## Search for a target formation energy among crystals that contain tin

Calculations with vdW-DF in SIESTA are used to identify, among 12 crystals that contain tin, a crystal with a formation energy of −2.12 eV/atom, within 0.07 eV/atom. Candidates are taken one at a time.

The volume per atom of each candidate, known from earlier calculations, is listed in the following table.

| candidate | volume per atom (Å³) |
|---|---|
| CaHf2SnO6 (Amm2) | 14.7 |
| Si2SnO6 (C2) | 14.2 |
| SnSiO4 (C2) | 17.2 |
| Ge2SnO6 (C2) | 15.6 |
| BaTiSnPbO6 (Imm2) | 15.9 |
| Ba2SrTi2SnO9 (Cmmm) | 13.8 |
| SiGeSnO6 (P1) | 14.9 |
| HfSn3O8 (P-42m) | 12.4 |
| Zr2HfSnO8 (P-42m) | 11.8 |
| Ir5Sn7 (I4mm) | 21.8 |
| SrHf2SnO6 (Amm2) | 14.8 |
| ZrHfSn2O8 (P222) | 12.1 |

Previous results for crystals that contain tin show volume per atom and formation energy rising together in most cases, those with a larger volume per atom having a higher formation energy. This was used to direct the search. The search begins with Si2SnO6, which gives −2.22 eV/atom. To raise the result, a candidate with a larger volume per atom is selected: CaHf2SnO6 (14.7 Å³), giving −3.21 eV/atom. For CaHf2SnO6, the value departs from the target against the expected trend. This shows that other factors besides the volume per atom play a part. The search continues. Since the result is too low, BaTiSnPbO6 is chosen next for its larger volume per atom of 15.9 Å³. Its calculated value is −2.43 eV/atom. This result is too low, so a crystal with a larger volume per atom is taken next: SnSiO4, with 17.2 Å³. It gives −2.10 eV/atom. As the result lies within the tolerance, the search ended with this crystal.